Search for the pressure that yields a specified density in ZnCdTe2 (P-4m2)

Calculations with bond-order, performed in LAMMPS, are used to find the pressure that brings the density of ZnCdTe2 (P-4m2) to 6.227 g/cm³ within 0.030 g/cm³. The set of settings for which runs are possible is limited to 0, 1.5, 3 and 4.5 GPa.

Starting at 0 GPa, the calculation yields 5.872 g/cm³. Because pressure raises the density, and the current value is too low, the search was moved to 1.5 GPa. There, 6.062 g/cm³ was obtained.

A linear estimate from the last two runs places the target at about 2.8 GPa. The calculation is therefore performed at 3 GPa, the closest available setting, and yields 6.234 g/cm³. Since the deviation from 6.227 g/cm³ is within the tolerance, this setting was accepted and the search was terminated after three runs.